The task is to identify, among 13 crystals that contain copper, one with a Young's modulus of 156.8 GPa within 4.0 GPa. Calculations with EAM in LAMMPS 22 Jul 2025 are carried out for one candidate at a time.

Earlier calculations provide the mean nearest-neighbour distance for every candidate, as set out in the following table.

```
candidate           mean nearest-neighbour distance (Å)
CoCu2Ag (P2)                                      2.633
Ni3Cu4 (I4/mmm)                                   2.521
CuAg (WC type)                                    2.738
Co6Ni5Cu (P3m1)                                   2.500
Co2Ni2Cu (R-3m)                                   2.493
Fe2Co3Cu3 (P4mm)                                  2.515
CuAg3 (I4/mmm)                                    2.829
CoNi2Cu6Pt3 (Pmm2)                                2.513
FeNiCuPd (Pmm2)                                   2.554
AlFeCu3Pd3 (P-4m2)                                2.660
CuPt8 (I4/mmm)                                    2.707
Ni2Cu7 (P-31m)                                    2.534
Fe3CoCuPd (Amm2)                                  2.553
```

The choice among the candidates draws on earlier results for crystals that contain copper, in which those with a larger mean nearest-neighbour distance mostly have a lower Young's modulus. The first candidate is Fe3CoCuPd, whose Young's modulus comes out as 112.5 GPa. As the value is too low, the search moved to a smaller mean nearest-neighbour distance, taking Co2Ni2Cu (2.493 Å). The outcome was 187.2 GPa. Joining the last two results by a straight line gives a mean nearest-neighbour distance of about 2.517 Å for the target. Among those left, Fe2Co3Cu3 (2.515 Å) is nearest, and its result was 127.5 GPa. A linear estimate from the last two results suggests a mean nearest-neighbour distance of roughly 2.504 Å. The closest remaining candidate is Co6Ni5Cu, with 2.500 Å, whose calculation yielded 182.9 GPa. Because the result is too high, a candidate with a larger mean nearest-neighbour distance followed, namely CoNi2Cu6Pt3 with 2.513 Å. The calculated value is 154.3 GPa. CoNi2Cu6Pt3, with a result of 154.3 GPa, fulfils the target, and the search is complete.